Which strain along [001] under uniaxial stress gives AgAuPb3 (C2) a volume per atom of 26.50 Å³, within 0.01 Å³? This is found by calculation, with PET-MAD-S 1.6 in UPET. The choice is restricted to -4.5, -3, -1.5 and 0 %.

Starting at −3 %, the value comes out at 26.56 Å³.

So far the result is too high. It is known that stretching a crystal usually gives it more volume. The search therefore moves to −4.5 %, which gives 26.50 Å³. This is close enough, and the search ends.